For SiC (zinc blende), the aim is an ionisation energy of 5.789 eV, within 0.006 eV. The question is what thickness of a hydrogen-capped film with (110) faces gets there, and HSE06@PBE calculations in GPAW 26.7.0 answer it. These values rest on structures that had already been relaxed with a different method, PBEsol. Here the choice is restricted: a run can be set up at 6.2, 10.8, 15.4 and 20 Å, but nowhere else.

Starting at 20 Å, the calculation gives 5.665 eV. A shortfall at the very edge of the range tells us where not to look. The search therefore continues on the one remaining side with 10.8 Å, which returns 5.694 eV. Heading the right way but not yet there, the next calculation goes on to 6.2 Å. It returns 5.787 eV. That is within the tolerance, so the search ends after three runs.